Screening selenium-doped crystals for a specified substitution energy

Task: search 11 selenium-doped crystals for a substitution energy of 7.918 eV within 0.100 eV, running MACE-MPA-0 in MACE 0.3.16 for one candidate at a time.

From earlier calculations, the candidates have the following values of distance to the site's neighbours.

```
candidate,crystal structure,defect,mean distance to neighbours (Å)
Zr2N,P4_2/mnm,"Se-doped, cell of 24 atoms",2.5249
Ga3As2P,P3m1,"Se-doped, +0.5% biaxial strain in the (0001) plane, cell of 24 atoms",2.5920
TaNbCN,P3m1,"Se-doped, cell of 36 atoms",2.4412
Bi2TeO2,I4/mmm,"Se-doped, cell of 25 atoms",3.7259
Ge3N4,P6_3/m,"Se-doped, cell of 28 atoms",2.3803
AlB2Sb2As,P3m1,"Se-doped, cell of 24 atoms",2.2983
MoTe2,–,"Se-doped, sheet, cell of 36 atoms",2.5594
MgZn3O4,P3m1,"Se-doped, cell of 32 atoms",2.3612
LaY4N5,R-3m,"Se-doped, cell of 30 atoms",2.7239
LiI,NiAs type,"Se-doped, cell of 48 atoms",2.5688
MgAl2O4,Cmcm,"Se-doped, cell of 70 atoms",2.2940
```

Use the trend found earlier for selenium-doped crystals: a larger distance to the site's neighbours mostly means a lower substitution energy.

First, Se-doped Ge3N4. Its substitution energy comes out as 2.310 eV.

The result is below the target, so we move to a smaller distance to the site's neighbours and take Se-doped MgAl2O4, at 2.2940 Å. Result: 7.872 eV.

Its value matches 7.918 eV within the tolerance, so this is the crystal looked for.